We look for the thickness of a hydrogen-capped film with (001) faces at which SiGe (Pmma) has a minimum direct gap of 0.64 eV, within 0.04 eV. The runs use LDA in GPAW. Calculations exist for 5.5, 11, 16.5 and 22 Å and for no other settings.

Starting at 22 Å yields 0.56 eV.

The first run used an end setting and gave a value that was too low. Only settings on one side remain. The next is 11 Å, which gives 0.97 eV.

Between 11 Å and 22 Å the value crosses the target. The next run, at 16.5 Å, gives 0.67 eV.

This is within the tolerance, so the search ends.